Screening crystals of the WC type for a chosen maximum zone-centre phonon frequency without LO shift

Let us find, among 11 crystals of the WC type, one whose maximum zone-centre phonon frequency without LO shift is 317.1 cm⁻¹ within 10.0 cm⁻¹. We calculate the candidates one by one with PBEsol in Quantum ESPRESSO 7.5.

The table below lists the bulk modulus of each candidate, known from earlier calculations.

```
candidate  bulk modulus (GPa)
CuIr                      269
ZrSe                      132
TaN                       365
LiMg                       25
NbN                       338
VN                        363
CdPt                      168
WSi                       234
WP                        261
LiIr                      157
AlCu                      125
```

Earlier results for crystals of the WC type show that those with a higher bulk modulus mostly have a higher maximum zone-centre phonon frequency without LO shift. We use this to guide the choice. Our first calculation is for NbN, and it gives a maximum zone-centre phonon frequency without LO shift of 547.9 cm⁻¹. Too high a result points to a lower bulk modulus, and LiIr, at 157 GPa, is calculated next, yielding 450.6 cm⁻¹. Since the result exceeds the target, the next candidate has a lower bulk modulus. This is LiMg (25 GPa), which gives 311.6 cm⁻¹. The result is close enough, so the search can stop here with this crystal.